Which of 14 films with (11-20) faces has an ionisation energy of 6.34 eV, within 0.10 eV? We calculate the ionisation energy one candidate at a time with HSE06@PBE in GPAW. We took structures that had already been relaxed with PBE. From earlier calculations, the band gap is already known for every candidate:

| candidate | crystal structure | film | band gap (eV) |
|---|---|---|---|
| MgBeO2(11-20) | P3m1 | 4.5 Å | 4.90 |
| AlAgO2(11-20) | R-3m | 4.4 Å | 2.78 |
| Y2SO2(11-20) | P-3m1 | 3.8 Å | 3.89 |
| ZnSiN2(11-20) | P3m1 | 9.2 Å | 2.42 |
| BaSrO2(11-20) | R-3m | 5.7 Å | 2.28 |
| AlGa2As3(11-20) | P3m1 | 8.1 Å | 1.74 |
| Li3LaSeC(11-20) | P3m1 | 10.1 Å | 1.56 |
| B2PN(11-20) | R3m | 8.7 Å | 1.19 |
| Al2AsP(11-20) | P3m1 | 7.9 Å | 2.52 |
| Si5Ge(11-20) | P3m1 | 7.8 Å, H-capped | 1.87 |
| GaAlP2(11-20) | R3m | 7.8 Å | 2.06 |
| MgZnO2(11-20) | P-6m2 | 7.0 Å | 2.93 |
| GaAl3N4(11-20) | P3m1 | 7.9 Å | 3.57 |
| Al2SbP(11-20) | R3m | 8.3 Å | 1.52 |

Past results for films with (11-20) faces point the way: a larger band gap has mostly come with a higher ionisation energy, and the choice follows from that.

Our first calculation is for Al2SbP(11-20) and gives 5.43 eV. Too low a value calls for a larger band gap. The candidate ZnSiN2(11-20), with 2.42 eV, is calculated next and gives 6.16 eV. A linear estimate based on the last two results gives a band gap of roughly 2.64 eV. Among those left, Al2AsP(11-20) is closest at 2.52 eV. Its result is 6.08 eV. The step to Al2AsP(11-20) went against expectations and away from the target. The band gap alone does not decide the outcome, and we continue from here. Since the result is too low, we turn to AlAgO2(11-20), which has a larger band gap (2.78 eV). It gives 6.39 eV. That fits the target of 6.34 eV, so this crystal is the answer.